At which biaxial strain in the (10-10) plane does the isotopically pure lattice thermal conductivity at 300 K of Sc2AlN3 (P-3m1) reach 7.98 W/(m K), within 0.50 W/(m K)? Calculations with PET-OMat-S in UPET 0.3.1 are used to answer this question. Calculations are available only at the following settings: 0, +1, +2 and +3 %.

At 0 %, the starting point, the calculation returns 17.25 W/(m K). With the extreme setting of the first run giving too high a result, every remaining candidate lay on a single side of it. Of these, +1 % was tried next, and the calculation returned 14.38 W/(m K). A straight line through the previous two results meets the target at approximately +3.2 %. Running at the nearest available setting, +3 %, gives 8.02 W/(m K). The value is acceptably close to 7.98 W/(m K), and no further runs are required.